For Ga5In2Sb5As2 (Cm), the biaxial strain in the (100) plane is adjusted until the strain normal to the plane comes to -0.6 %, within 0.1 %. The strain normal to the plane is calculated with PBEsol in VASP. Runs are available only at -1, -0.5, +0.5 and +1 %.

At -1 %, the first run gives 0.7 %. So far the result is too high. Because a crystal that is stretched in a plane usually gets thinner across it, the search moved to +0.5 %. That run gave -0.3 %. From a straight line through the last two runs, the target lies at about +0.95 %. At +1 %, the nearest setting, the result is -0.6 %. The search finished after three runs. The last result is within the tolerance.